Tuning ScAlN2 (Pmmn) to a chosen minimum direct gap by varying the thickness of a film with (010) faces

Our aim is a minimum direct gap of 0.96 eV for ScAlN2 (Pmmn), within 0.02 eV. The setting to vary is the thickness of a film with (010) faces, and each run is a PBEsol calculation in GPAW 26.7.0 with local orbitals. Runs can be done at 4.4, 6.5, 8.7 and 10.9 Å, but not at any setting in between or beyond.

Our starting point is 4.4 Å, which gives 1.40 eV. Starting at one end of the range gave a value above what we want. From here the search can only go one way, so we try 8.7 Å. The result is 1.01 eV. We are getting closer but are not there yet. A run further on, at 10.9 Å, gives 0.97 eV. This result is close enough, so no further runs are needed.

Here is the full list of runs, kept in the order in which we made them.

```
thickness (Å)  minimum direct gap (eV)
4.4                               1.40
8.7                               1.01
10.9                              0.97
```